For CdCu2SiTe4 (I-42m), find the biaxial strain in the (110) plane at which the mean nearest-neighbour distance comes to 2.5694 Å within 0.0020 Å. Each run is a calculation with r2SCAN in VASP 6.6.1. At settings other than -2.4, -1.2, 0, +1.2 and +2.4 %, no runs are possible.

Run one is made at 0 % and gives 2.5957 Å. So far the result is too high, and stretching a crystal usually moves its atoms apart. This points to -2.4 % as the next setting. It gives 2.5697 Å. Since this lies within the tolerance of the target value, no further runs are needed.